## Finding the biaxial strain in the (11-20) plane that gives YGa2 (P6/mmm) the wanted mean nearest-neighbour distance

I looked for the biaxial strain in the (11-20) plane that brings the mean nearest-neighbour distance of YGa2 (P6/mmm) to 2.618 Å, within 0.002 Å, using PBEsol in the unnamed plane-wave code. For reference, the setup only allows runs at -2.25, -1.5, -0.75 and 0 %.

The first run, at 0 %, gives 2.648 Å. The value so far is too high. Since stretching a crystal usually moves its atoms apart, the next setting to try is −1.5 %, which gave 2.617 Å. That's within the tolerance, so the search is done.